For PdPt3Si3Ge (Pm), the biaxial strain in the (100) plane is sought at which the density equals 11.08 g/cm³ within a tolerance of 0.03 g/cm³. The calculations use r2SCAN in VASP. At settings other than -1.5, 0, +1.5 and +3 %, no runs could be done.

A first run is made at 0 %. It gives 11.47 g/cm³. The current result is too high, and stretching a crystal usually lowers its density. This fixes the side on which the next setting is chosen. At +3 % the calculation gives 11.09 g/cm³. Since this value satisfies the tolerance, the search terminates after two runs.